The question: at which biaxial strain in the (010) plane does the in-plane stress of NbMo3N4 (C2/m) reach 4.29 GPa, within 0.60 GPa? Calculations with PET-MAD-S 1.6 in UPET answer it. Runs are available only at -1, -0.5, +0.5 and +1 %.

The starting point is -0.5 %. There the value is -2.63 GPa.

At this point the value is too low. A known fact helps here: more stretching needs more tensile stress. It points the search toward +1 %. The value for +1 % is 5.50 GPa.

One result at -0.5 % and one at +1 % enclose the target. The next setting, +0.5 %, lies in between. It yields 2.75 GPa.

+0.5 % and +1 % are neighbouring settings. The target of 4.29 GPa lies between their results. Neither result is within the tolerance. The closest run is +1 %, at 5.50 GPa. A straight line between the two results reaches the target at about +0.78 %.